Calculations with r2SCAN in VASP, carried out for one candidate at a time, are used to find which of 12 films with (11-20) faces has an ionisation energy of 5.65 eV within 0.04 eV. All structures had been relaxed with PBE prior to the calculations reported here. Earlier calculations give the band gap of each candidate, as listed in the following table.

| candidate | crystal structure | film | band gap (eV) |
|---|---|---|---|
| Pb5SeS4(11-20) | R-3m | 8.6 Å | 1.614 |
| Al4AsP3(11-20) | R3m | 9.8 Å | 1.244 |
| Ga5As4P(11-20) | R3m | 8.1 Å | 1.373 |
| In5As3P2(11-20) | R3m | 6.5 Å | 0.849 |
| AlN(11-20) | wurtzite | 6.3 Å | 3.270 |
| SnPb4Se5(11-20) | R-3m | 8.7 Å | 1.167 |
| AlGa2In2P5(11-20) | R3m | 8.0 Å | 1.675 |
| Y3C2I(11-20) | P-3m1 | 7.5 Å | 0.716 |
| AlB2P3(11-20) | P3m1 | 8.5 Å | 0.710 |
| GaIn2SbP2(11-20) | P3m1 | 6.4 Å | 0.717 |
| AlGa2As3(11-20) | P3m1 | 4.1 Å | 2.004 |
| AlIn4As3P2(11-20) | R3m | 6.4 Å | 0.854 |

Earlier results for films with (11-20) faces show that those with a larger band gap mostly have a higher ionisation energy. This trend guides the choice of candidates.

1. Calculated first, Ga5As4P(11-20) has an ionisation energy of 5.29 eV.
2. As the result falls short of the target, the next candidate has a larger band gap. This is AlGa2In2P5(11-20), at 1.675 eV, which gives 5.65 eV.

With its result inside the tolerance, this crystal is the one sought, and no further candidates are examined.